Selection from crystals that contain tellurium by volume per atom

Which of 11 crystals that contain tellurium has a volume per atom of 19.1 Å³, within 0.3 Å³? To answer this, the volume per atom was calculated for one candidate at a time with PBEsol in VASP 6.6.1.

For each candidate, the known mean atomic mass is given in the following table.

| candidate | mean atomic mass (u) |
|---|---|
| Hg2TeS (R3m) | 140.2 |
| GaCu2BTe4 (I-4) | 89.8 |
| Pb5Te2Se3 (C2/m) | 152.8 |
| AlAgTeS (C2) | 73.6 |
| Mg5TeS4 (I4/m) | 37.7 |
| Hg3TeS2 (P3m1) | 132.2 |
| Zn4Te2SeS (R3m) | 78.5 |
| In2TeS (Ima2) | 97.3 |
| Sn2Pb2TeSe3 (I4/mmm) | 127.0 |
| InTlTe5 (I-4) | 136.7 |
| PdSbTe (P2_13) | 118.6 |

The choice of candidates was guided by earlier results for crystals that contain tellurium, in which those with a higher mean atomic mass mostly show a larger volume per atom. For PdSbTe, the first candidate, the result is 23.2 Å³. The value lies above the target. The search therefore moves to Zn4Te2SeS, whose mean atomic mass of 78.5 u is lower, and obtains 24.3 Å³. Contrary to the rule of thumb, the value for Zn4Te2SeS lies further from the target, which indicates that the mean atomic mass alone does not decide the outcome. As the value is above the target, Mg5TeS4 is chosen next for its lower mean atomic mass of 37.7 u, and it gives 19.1 Å³. This matches 19.1 Å³ within the tolerance, and the search ends with this crystal.